The task is to find, among 14 crystals that contain selenium, a crystal with a formation energy of -0.82 eV/atom, within 0.03 eV/atom. We calculate the formation energy for one candidate after another, with r2SCAN+D3(BJ) in GPAW.

Each candidate comes with a known mean atomic mass, listed here.

\begin{tabular}{lr}
\hline
candidate & mean atomic mass (u) \\
\hline
WMoSe4 (Pmma) & 99.28 \\
Al2TeSe (P-3m1) & 65.13 \\
VSnSe4 (P2/m) & 80.92 \\
TiSnSe3S (Pm) & 72.59 \\
TiSeS (P3m1) & 52.97 \\
Nb2W2SeS7 (P3m1) & 71.41 \\
In2TeSe (P3m1) & 109.05 \\
Bi2TeSe2 (R-3m) & 140.70 \\
Al2SeS (P-6m2) & 41.25 \\
Al2Ga4Se3S3 (Cm) & 55.50 \\
SnTeSe (P2\_1/m) & 108.43 \\
Be2Cd2TeSe3 (Pmm2) & 75.92 \\
Ga7InSe7S (P3m1) & 74.23 \\
NbInTe2Se2 (P-6m2) & 103.48 \\
\hline
\end{tabular}

To choose among the candidates, we use a trend seen in earlier results for crystals that contain selenium: those with a higher mean atomic mass mostly show a higher formation energy.

We start the search with In2TeSe and obtain -0.54 eV/atom.

We are above the target, and a crystal with a lower mean atomic mass comes next: VSnSe4, at 80.92 u. Its result is -0.57 eV/atom.

The result is above the target. We therefore choose a candidate with a lower mean atomic mass, namely Al2Ga4Se3S3 at 55.50 u, and obtain -0.83 eV/atom.

That matches the target of -0.82 eV/atom, so this is the crystal we wanted, and the search is complete after three runs.